We determine, with PBEsol in GPAW, the strain along [001] under uniaxial stress at which Al2CoRu (P4/mmm) attains a transverse strain of 0.45 % to within 0.09 %. Calculations are available only at -3, -1.5, +1.5 and +3 %.

At +3 %, the result is -0.93 %. The value is too low. Since a crystal that is stretched in one direction usually shrinks across it, the next setting is -1.5 %, which gives 0.47 %.

This is within tolerance of the target, and no further runs are needed. By interpolation, the value 0.45 % itself corresponds to about -1.44 %.